The question here is which biaxial strain in the (111) plane gives AlN (zinc blende) a strain normal to the plane of -0.456 %, within 0.090 %. We calculate the strain normal to the plane with MACE-MPA-0+D3(BJ), using MACE 0.3.16. We can only run the calculations at -2, -1, +1 and +2 %.

We begin with a run at +2 %, which gives -0.858 %. The current value is too low, and a crystal that is stretched in a plane usually gets thinner across it. The next setting is therefore -1 %. It returns 0.432 %. A straight line through the last two runs reaches the target at about +1.1 %. The nearest available setting is +1 %, which gives -0.434 %. This lies within the tolerance of the target, so the search ends after three runs.